### Searching crystals that contain tungsten for a wanted volume per atom

The question was which of these 12 crystals that contain tungsten has a volume per atom of 20.86 Å³, give or take 0.20 Å³. I ran the candidates one by one with r2SCAN+D3(BJ) in GPAW 26.7.0. Each candidate's mean atomic mass was already available:

\begin{tabular}{lr}
\hline
candidate & mean atomic mass (u) \\
\hline
NbW2MoS8 (P3m1) & 67.8 \\
W3MoTe4S4 (Pm) & 107.2 \\
TaW3SeS7 (P3m1) & 86.3 \\
WMo3Se2S6 (Cm) & 68.5 \\
W2Se3S (R3m) & 106.1 \\
WAsBr (P6\_3mc) & 112.9 \\
TaWSe2S2 (Pm) & 97.8 \\
WMoTe4 (Pmn2\_1) & 131.7 \\
ReWMoS6 (Cm) & 73.2 \\
Nb2W2Se7S (Pm) & 94.9 \\
TaWSe2S2 (P-6m2) & 97.8 \\
WTeS (P-6m2) & 114.5 \\
\hline
\end{tabular}

Earlier results help here. For crystals that contain tungsten, those with a higher mean atomic mass mostly show a larger volume per atom. So the mean atomic mass guides the search.

1. The first candidate was WTeS. Its volume per atom came out at 21.27 Å³.
2. That is too high, so I picked a crystal with a lower mean atomic mass: WAsBr, at 112.9 u. It gave 20.83 Å³.

That matches 20.86 Å³ within the tolerance. This is the one. It took two runs.